Finding the strain along [010] under uniaxial stress that gives V2MnCoO7 (C2) a target volume per atom

We look for the strain along [010] under uniaxial stress at which V2MnCoO7 (C2) has a volume per atom of 11.67 Å³, within 0.01 Å³, and run PBEsol calculations in Quantum ESPRESSO to find it. A run is possible at -3, -1.5, 0, +1.5 and +3 %, and at no setting in between or beyond.

We start at 0 % and obtain 11.72 Å³. The current value is too high, and stretching a crystal usually gives it more volume. The search therefore continues with -3 %, where it finds 11.58 Å³. A straight line through the two latest runs hits the target at roughly -1.1 %. At -1.5 %, the nearest available setting, the result is 11.65 Å³. No setting meets the target. The results at -1.5 % and 0 %, two neighbouring settings, bracket 11.67 Å³, but neither lies within the tolerance. The closest is -1.5 %, with 11.65 Å³, and a straight line between the two results reaches the target at about -1.1 %.

All runs mentioned above appear in the table below, from first to last.

```
strain (%),volume per atom (Å³)
0,11.72
-3,11.58
-1.5,11.65
```